Goal: find the biaxial strain in the (001) plane at which W2MoSe3S3 (Cm) has a minimum direct gap of 1.94 eV within 0.01 eV, using GLLB-SC calculations in GPAW. Relaxation of the structures had been done with PBE+D3(BJ) ahead of these runs. At settings other than -1.5, -0.75, 0, +0.75 and +1.5 %, no runs can be done.

With 0 % as the starting point, the value is 1.87 eV. That is too low, and one run does not show which way to go, so a second run follows at +0.75 %. It gives 1.83 eV.

From the last two results, a straight line suggests roughly -1.31 %. The nearest choice is -1.5 %, which gives 1.97 eV. By a linear estimate, the target lies at about -1.02 %. Running at the nearest setting, -0.75 %, yields 1.92 eV. The search ends without a match. Results for -1.5 % and -0.75 %, which are neighbours among the available settings, lie on either side of 1.94 eV, yet both fall outside the tolerance. The nearer one is -0.75 %, with 1.92 eV. Linear interpolation puts the target at roughly -1.05 %.